Calculations with r2SCAN+rVV10 in VASP search 12 sheets that contain antimony for an ionisation energy of 6.709 eV, within 0.070 eV. One candidate is calculated at a time. The crystal structures had been relaxed with r2SCAN+D3(BJ) before these calculations.

The following table shows the band gap for each candidate, taken from earlier calculations.

| candidate | form | band gap (eV) |
|---|---|---|
| Sb6Te7Se2 | 2 layers | 0.6 |
| SbAsO4 | 2 layers | 3.9 |
| BiSb3Te2Se4 | single layer | 1.1 |
| SbPO4 | 2 layers | 4.6 |
| BiSbTeSe2 | parallel, Se over Bi | 1.0 |
| Sb2Se3 | 3 layers | 0.4 |
| SbAsI6 | single layer | 2.3 |
| Sb2S3 | single layer | 1.5 |
| BiSb5Te9 | 2 layers | 0.6 |
| AgSbP2Se6 | 2 layers | 1.4 |
| Sb4Te5Se | single layer | 0.7 |
| Bi2Sb2Te5Se | single layer | 0.9 |

In sheets that contain antimony, the band gap and the ionisation energy mostly rise together, as earlier results show. Those with a larger band gap thus tend to have a higher ionisation energy. This guided the search.

1. The first calculation, for BiSb3Te2Se4, gives 5.773 eV.
2. The result is below the target. So the next candidate has a larger band gap: SbAsO4, at 3.9 eV. It gives 6.726 eV.

This crystal is the one sought. The search needed two runs in total.